Using PBE+D3 in CP2K, we calculate the ionisation energy of 14 films that contain silicon one after the other until one of them comes within 0.10 eV of 5.89 eV. Before these calculations, the structures were relaxed with a different method, PBE. From earlier calculations, the band gap of each candidate is already known. The values are listed below.

```
candidate        crystal structure                    film  band gap (eV)
SnSiO4(100)                P-42_1m                   9.1 Å           1.76
Si5Se2O8(001)                    –  9 Å, Se at the surface           2.37
Si2CN4(100)                   Aea2                  11.1 Å           3.71
SiCO4(010)                      Cc                  11.7 Å           3.01
Si2GeC(110)                 Pmc2_1                   6.0 Å           0.38
SiO2(010)                   Pna2_1                   7.1 Å           3.87
SiC(10-10)                  P6_3mc         8.0 Å, H-capped           2.82
Si5Te2O8(001)                    –  9 Å, Te at the surface           1.52
SiGeO4(001)                 P2_1/c                   4.7 Å           4.01
ZnSiAsP(11-20)                 R3m                   3.9 Å           0.50
Li4SiGeS6(010)                  Cm                  11.8 Å           2.41
SrAl2Si2(10-11)              P-3m1                   6.5 Å           0.23
Si5S2O8(001)                     –   9 Å, S at the surface           2.83
Si3N4(0001)                 P6_3/m                   7.3 Å           1.91
```

Among films that contain silicon, a larger band gap mostly goes with a higher ionisation energy, according to earlier results. This guided which candidate to try next.

The search begins with SiO2(010). Its ionisation energy is 8.11 eV. Too high, so we move to a smaller band gap. The candidate Si3N4(0001) has 1.91 eV and gives 5.87 eV. This crystal therefore meets the requirement, which completes the search after two runs.